**How the biaxial strain in the (0001) plane must be set to reach the wanted density in Si2GeSn (P3m1)**

Which biaxial strain in the (0001) plane gives Si2GeSn (P3m1) a density of 4.39 g/cm³, within 0.01 g/cm³? Runs with r2SCAN in VASP 6.6.1 settle this. Only -4.5, -3, -1.5 and 0 % may be used as settings for the runs.

At 0 % the result is 4.30 g/cm³.
At present the value is too low. It is known that stretching a crystal usually lowers its density, so the search moves to −3 %. This gives 4.48 g/cm³.
Linearly, the target would lie at about −1.5 %. The closest setting available is −1.5 %. It gives 4.39 g/cm³.
That lies within the tolerance, and the search is complete after three runs.